Finding the biaxial strain in the (001) plane at which CeO2 (fluorite) reaches a given band gap

At which biaxial strain in the (001) plane does CeO2 (fluorite) have a band gap of 3.61 eV, within 0.01 eV? The calculations below, done with HSE06 in VASP, answer this. The geometries come from a prior relaxation with PBEsol. The available settings for runs are -1, -0.5, 0, +0.5 and +1 %, and no others.

Run one, at 0 %: 3.58 eV.

This is below the target, and the direction is not yet known. A second run at +1 % gives 3.49 eV.

From a straight line through the last two points, the target falls at about -0.33 %. At -0.5 %, the nearest setting, the result is 3.61 eV.

The result is within the tolerance. The search is finished after three runs.